# Finding the biaxial strain in the (010) plane that gives CuBiO2 (Immm) a chosen density

At which biaxial strain in the (010) plane does the density of CuBiO2 (Immm) come to 7.98 g/cm³? The tolerance is 0.02 g/cm³. To answer this, I ran PBEsol calculations in VASP. The set of possible settings is -2.25, -1.5, -0.75 and 0 %, and no others can be run.

I started at 0 %. This gives 7.76 g/cm³. So far the result is too low. Since stretching a crystal usually lowers its density, the next setting should be -1.5 %. The run with -1.5 % gives 7.93 g/cm³. The last two runs define a straight line. This line reaches the target at roughly -1.94 %. The run at the nearest setting, -2.25 %, gives 8.01 g/cm³. No setting meets the target of 7.98 g/cm³. It falls between the results for -2.25 % and -1.5 %, which are neighbours. Both results miss the tolerance. The best choice is -2.25 %, which gives 8.01 g/cm³. Linear interpolation puts the target at about -1.97 %.